**Finding a crystal with a target mean nearest-neighbour distance among crystals of two elements**

The task is to find which of 10 crystals of two elements has a mean nearest-neighbour distance of 2.330 Å, within 0.040 Å. The mean nearest-neighbour distance is calculated for one candidate at a time with r2SCAN+rVV10 in VASP.

The table below lists the mean atomic mass of each candidate, which is already known.

```
candidate           mean atomic mass (u)
SiTe2 (Ibam)                        94.4
ZrO2 (P2_1/c)                       41.1
HfSe (WC type)                     128.7
Al3Ag (Cu3Au type)                  47.2
B2O3 (R-3c)                         13.9
PdBr2 (R-3m)                        88.7
InAu3 (Cu3Au type)                 176.4
InN (rock salt)                     64.4
Mo3N2 (R3m)                         63.2
BP (wurtzite)                       20.9
```

Earlier results for crystals of two elements show that those with a higher mean atomic mass mostly have a larger mean nearest-neighbour distance. This guides which candidate to try next.

First up is InAu3, with a result of 2.953 Å.

The target lies below this result, so the search continues with SiTe2, which has a lower mean atomic mass of 94.4 u. It yields 2.527 Å.

Drawing a straight line through the last two results, we expect the target near a mean atomic mass of 56.5 u. The closest remaining candidate is Mo3N2 at 63.2 u, which gives 2.155 Å.

A linear estimate based on the last two results points to a mean atomic mass of about 77.9 u. The nearest candidate still available is PdBr2, with 88.7 u. It gives 2.637 Å.

Fitting a straight line to the last two results places the target at a mean atomic mass of about 72.5 u. InN, at 64.4 u, is the closest of those left, and its result is 2.323 Å.

This crystal therefore meets the target of 2.330 Å, and the search is complete after five runs.